# Which share of P replaced by As gives the target lattice parameter a for Al2Ga3P5 (Cm)

Using VASP 6.6.1 with LDA, I looked for the share of P replaced by As at which the lattice parameter a of Al2Ga3P5 (Cm) came to 13.0809 Å, allowing a deviation of 0.0200 Å. Runs were possible at 0, 40, 60, 80 and 100 % and at no other settings.

At 0 %, the first result was 12.7005 Å. The result from the first run, made at an end setting, was too low. Because no setting existed past that end, the search could only continue in one direction, and 60 % gave 12.9927 Å. From a linear estimate based on the last two runs, the target lay at about 78 %. I used 80 %, the nearest setting available, and got 13.0901 Å. With that run inside the tolerance, the search was complete after three runs.